Screening films that contain gallium for a target electron affinity

Here we search 13 films that contain gallium for an electron affinity of 3.556 eV, allowing 0.070 eV either way. Every calculation is a PBEsol run in VASP 6.6.1, made for one candidate before moving on. The following table lists the band gap of the candidates, as found in earlier calculations.

| candidate | crystal structure | film | band gap (eV) |
|---|---|---|---|
| Al2GaSb2As(100) | Imm2 | 4.2 Å | 1.4 |
| GaInSb2(100) | Pmn2_1 | 4.4 Å | 1.3 |
| AlGaAsN(11-20) | P3m1 | 7.0 Å | 0.9 |
| Al2GaInSb2P2(010) | Cm | 8.3 Å | 0.9 |
| Sc2GaN3(001) | I4/mmm | 13.2 Å | 0.2 |
| GaIn2As3(010) | Cc | 6.3 Å | 0.3 |
| Ga2CuAgO4(11-20) | P-6m2 | 6.0 Å | 0.6 |
| Sc3Ga2N5(001) | C2/m | 9.8 Å | 0.9 |
| GaIn2Sb2As(11-20) | P3m1 | 4.4 Å | 1.1 |
| SrLaGaO4(100) | I4mm | 5.8 Å | 2.2 |
| AlGaS3(100) | C2/m | 22.7 Å | 0.8 |
| Al2GaAs3(100) | Imm2 | 6.0 Å | 0.2 |
| GaAlN2(100) | Pca2_1 | 8.2 Å | 2.1 |

Among films that contain gallium, a larger band gap has mostly gone with a smaller electron affinity in earlier results, and this guides which candidate to try.

Take SrLaGaO4(100) first. Its calculated electron affinity is 2.075 eV.

Since the value is too low, we choose GaIn2Sb2As(11-20), with a smaller band gap of 1.1 eV, and obtain 3.769 eV.

From a linear estimate, a band gap of about 1.2 eV should hit the target. Of the remaining crystals, GaInSb2(100) is closest at 1.3 eV, and its result is 3.779 eV.

Against expectation, GaInSb2(100) moves us away from the target, so the band gap alone cannot guide the choice. We go on. To bring the value down, we move to Al2GaSb2As(100), whose band gap of 1.4 eV is larger. Its result is 3.772 eV.

Since the value is too high, we choose GaAlN2(100), with a larger band gap of 2.1 eV, and obtain 3.597 eV.

GaAlN2(100) meets the target with 3.597 eV, after five runs.